Among 9 crystals with the zinc-blende structure, the one with a band gap of 3.4 eV, within 0.1 eV, is sought. The band gap is calculated with revPBE in Quantum ESPRESSO 7.5 for one candidate at a time. Known values of the mean atomic mass for the candidates are collected in the table below.

| candidate | mean atomic mass (u) |
|---|---|
| InP | 73 |
| MgS | 28 |
| BN | 12 |
| SnC | 65 |
| WC | 98 |
| BAs | 43 |
| InAs | 95 |
| GaP | 50 |
| CoSi | 44 |

Candidates are selected using a trend found in earlier results for crystals with the zinc-blende structure: those with a higher mean atomic mass mostly have a smaller band gap.

As the first candidate, BAs is calculated, and its band gap comes out as 1.3 eV.

The last result falls short of the target. A candidate with a lower mean atomic mass is therefore calculated: BN (12 u), which yields 4.5 eV.

A linear estimate from the last two results places the target near a mean atomic mass of 23 u. The closest remaining candidate is MgS, at 28 u, which yields 3.4 eV.

The target is thereby met within the tolerance, and this crystal is taken as the one looked for.